Runs with LDA in the unnamed plane-wave code search for the strain along [010] under uniaxial stress that brings the Fermi velocity of TaRe (Cmmm) to 7.160 ×10⁵ m/s, within 0.005 ×10⁵ m/s. The available settings are -0.5, 0, +0.5 and +1 %, and nothing in between can be run.

The first run, at +1 %, gives 7.061 ×10⁵ m/s. Already at an end of the range, the first run gave a value that is too low. That leaves settings on one side only. Next is +0.5 %, which gives 7.113 ×10⁵ m/s. Drawing a straight line through the last two results puts the target at about +0.05 %. The run at 0 %, the nearest setting, gives 7.148 ×10⁵ m/s. The change helped but did not suffice. At -0.5 %, further along, the value is 7.160 ×10⁵ m/s. This lies within the tolerance. Done in four runs.

The table gives every run, in order of execution.

| strain (%) | mean Fermi velocity (×10⁵ m/s) |
|---|---|
| 1 | 7.061 |
| 0.5 | 7.113 |
| 0 | 7.148 |
| -0.5 | 7.160 |